Finding the biaxial strain in the (0001) plane at which GaCuO2 (P6_3/mmc) has a given minimum direct gap

The task is to find the biaxial strain in the (0001) plane at which GaCuO2 (P6_3/mmc) has a minimum direct gap of 1.36 eV. A deviation of 0.01 eV is allowed. Each run is a calculation with PBE, done in VASP 6.6.1. Only the following settings can be computed: -1.5, 0, +1.5 and +3 %.

At 0 %, the first calculation gives 1.45 eV. We are too high, but one run cannot show the way. The next run is at +1.5 %. It gives 1.36 eV. This value is close enough to the target of 1.36 eV. The search stops here.